The question addressed here is at which biaxial strain in the (0001) plane the strain normal to the plane of MgCd2O3 (P-3m1) equals 1.10 % to within 0.20 %. Calculations with PBE in VASP are used to answer it. The available runs are restricted to the settings -2, -1, +1 and +2 %.

Starting at -2 %, the calculation returns 1.54 %. The last value was too high. Because a crystal that is stretched in a plane usually gets thinner across it, the search continued at +1 %, where the value is -0.78 %. A linear estimate from the last two runs places the target near -1.4 %. The closest setting available, -1 %, yields 0.77 %. The results for -2 % and -1 % enclose the target of 1.10 %, but both miss it by more than the tolerance, and no other setting lies between them. The best available result is 0.77 %, for -1 %. A linear estimate puts the target at about -1.4 %.